**Target density of RuO2 (rutile) and the corresponding biaxial strain in the (001) plane**

The aim is to establish, by optB88-vdW calculations in CP2K 2026.2, the biaxial strain in the (001) plane at which the density of RuO2 (rutile) equals 6.957 g/cm³ to within 0.010 g/cm³. Runs are limited to -3, -2, -1 and 0 %, and no intermediate settings are available.

Starting at -3 %, the value obtained is 7.140 g/cm³. The result stands too high, and stretching a crystal usually lowers its density. On that basis -1 % is chosen next and gives 6.953 g/cm³. The result is within tolerance of the target of 6.957 g/cm³, and the search closes here.